Question: at which biaxial strain in the (001) plane does the mean nearest-neighbour distance of BaCaTi2O6 (P4mm) reach 2.0109 Å, within 0.0040 Å? The answer is obtained from PBE calculations in Quantum ESPRESSO 7.5. Calculations are available only at -3, -1.5, 0, +1.5 and +3 %.

At 0 %, the calculation yields 2.0246 Å. It is known that stretching a crystal usually moves its atoms apart. As the value so far is too high, the search continued with -3 %. The result was 1.9998 Å. The straight line through the previous two results meets the target at roughly -1.7 %, so the next run is at -1.5 %, the closest setting available. It gives 2.0097 Å. The deviation from the target 2.0109 Å is within the tolerance, so the search stops here.